At which pressure does the lattice parameter b of N (C2/c) come to 3.70 Å, within 0.03 Å? This is determined here with r2SCAN+D3(BJ) calculations carried out in VASP 6.6.1. Only the settings 0, 2, 4, 6 and 8 GPa are available for the runs.

The search begins at 8 GPa, where the result is 3.35 Å.

Pressure usually shortens the lattice parameters, as is known from physics. With the current value too low, this fixes the side on which the next setting lies, and 6 GPa was therefore run. Its result was 3.43 Å.

A linear estimate from the last two points puts the target at roughly -0.7 GPa. The next run is therefore made at 0 GPa, the nearest available setting, and gives 3.93 Å.

A straight line through the last two results reaches the target at about 2.8 GPa. The nearest available setting is 2 GPa, which gives 3.68 Å.

The value now agrees with the target of 3.70 Å within the tolerance, and the search is complete after four runs.